For TaNbP2 (Pmm2), we look for the strain along [100] under uniaxial stress that brings the uniaxial stress to 2.084 GPa, allowing a deviation of 0.200 GPa, and we do so by running PBEsol calculations in VASP 6.6.1. Here the choice is limited: a run can be performed at -1, -0.5, +0.5 and +1 %, and at no other setting.

The first run, at -1 %, gives -2.268 GPa. To correct a value that is too low, we use the fact that more stretching needs more tensile stress. It points to +0.5 % as the next setting, for which we find 1.097 GPa. Fitting a straight line to the last two points, we expect the target at about +0.94 %, so the next run is at +1 %, the nearest available setting. It yields 2.181 GPa. The run at +1 % gives 2.181 GPa, which meets the target, so we stop here after three runs.